# Crystals that contain tungsten: matching a target effective electron mass

Target: an effective electron mass of 1.316 mₑ, within 0.100 mₑ. The candidates are 13 crystals that contain tungsten. Their effective electron mass is calculated one by one with r2SCAN in VASP.

Each candidate already has a calculated band gap. The values are as follows.

| candidate | structure | band gap (eV) |
|---|---|---|
| WSnO4 | P2_13 | 3.85 |
| InCuW2O8 | C2/c | 0.81 |
| WSe3O12 | R-3 | 1.44 |
| WMoO6 | P4/nmm | 0.47 |
| Mg6WSO12 | R-3 | 3.41 |
| BaCaWPbO6 | I-4 | 3.10 |
| V2WMoO10 | P-4 | 0.79 |
| AlIn5WO12 | P1 | 2.91 |
| HfWO5 | I4mm | 1.95 |
| Li2W2O7 | P-1 | 3.93 |
| AlInAg2W4O16 | P2 | 2.29 |
| Sr3WO6 | Fm-3m | 3.23 |
| GaCuW2O8 | C2/c | 0.87 |

The candidates are crystals that contain tungsten. For such crystals that contain tungsten, earlier results link a larger band gap with a larger effective electron mass in most cases. The choice relies on this link. The opening candidate is GaCuW2O8, with a result of 1.825 mₑ. This lies above the target. The search moves to a smaller band gap. The candidate is WMoO6 (0.47 eV), and it gives 0.258 mₑ. Linear estimate: the target lies at a band gap of about 0.74 eV. Among those left, V2WMoO10 is closest, with 0.79 eV. It gives 1.370 mₑ. It matches the target of 1.316 mₑ. The search stops after three runs.